The task is to find which of 9 films with (110) faces that contain selenium has an electron affinity of 4.65 eV, to within 0.03 eV. Calculations with LDA in CP2K 2026.2 give the electron affinity of one candidate at a time. The table below collects the mean nearest-neighbour distance of every candidate, taken from earlier calculations.

| candidate | crystal structure | film | mean nearest-neighbour distance (Å) |
|---|---|---|---|
| AlAgSe2(110) | I-42d | 6.3 Å | 2.39 |
| GaAgSe2(110) | I-42d | 6.3 Å | 2.40 |
| Cd2SeS(110) | P4/mmm | 5.5 Å | 2.64 |
| InAgSe2(110) | I-42d | 4.3 Å | 2.52 |
| Ti3Sn3Se2S10(110) | – | 8 Å, Se at the surface | 2.38 |
| Ga2Cu2Te3Se(110) | – | 8 Å, Se at the surface | 2.45 |
| CdSe(110) | zinc blende | 10.8 Å | 2.58 |
| Na2Se(110) | antifluorite | 9.7 Å | 2.83 |
| SnSe(110) | rock salt | 12.6 Å | 2.76 |

Earlier results indicate that, within films with (110) faces that contain selenium, the electron affinity is mostly smaller where the mean nearest-neighbour distance is larger. This trend guides the selection.

The search starts with GaAgSe2(110), whose electron affinity comes out at 4.55 eV. The value lies below the target, and Ti3Sn3Se2S10(110), with a smaller mean nearest-neighbour distance of 2.38 Å, comes next. The calculation yields 5.67 eV. The value lies above the target, and AlAgSe2(110), with a larger mean nearest-neighbour distance of 2.39 Å, comes next. The calculation yields 4.65 eV. The search therefore ends with this crystal, after three runs.